Searching chlorine-doped crystals for a given substitution energy

Here is the search for a substitution energy of 6.9 eV, within 0.3 eV, among 11 chlorine-doped crystals. Each candidate was calculated in turn with PBE in the unnamed code.

Earlier calculations already give the distance to the site's neighbours of every candidate, listed below.

```
candidate  crystal structure                             defect  mean distance to neighbours (Å)
SiGeO4                  Cmmm         Cl-doped, cell of 24 atoms                            2.222
Al2S3                   P6_1         Cl-doped, cell of 30 atoms                            2.656
TaMoSe4                    –  Cl-doped, sheet, cell of 36 atoms                            2.535
Nb2CN                   Imm2         Cl-doped, cell of 32 atoms                            2.400
ZnSiO3                  C2/m         Cl-doped, cell of 30 atoms                            2.365
HfTaC2                  R-3m         Cl-doped, cell of 28 atoms                            2.535
Ga2S3                     Cc         Cl-doped, cell of 30 atoms                            2.375
ZrHfAl4C5                R3m         Cl-doped, cell of 33 atoms                            2.688
Mg3AlGaO6                R3m         Cl-doped, cell of 44 atoms                            2.215
Zr5C2N3                 R-3m         Cl-doped, cell of 40 atoms                            2.523
Ta2O5                   Cmmm         Cl-doped, cell of 28 atoms                            2.483
```

To choose, I relied on what earlier results show for chlorine-doped crystals: where the distance to the site's neighbours is larger, the substitution energy is mostly lower.

Cl-doped Nb2CN came first and gave 2.2 eV.

With the result too low, Cl-doped SiGeO4 came next because of its smaller distance to the site's neighbours (2.222 Å). It gave 6.8 eV.

This one fits, and the search ended after two runs.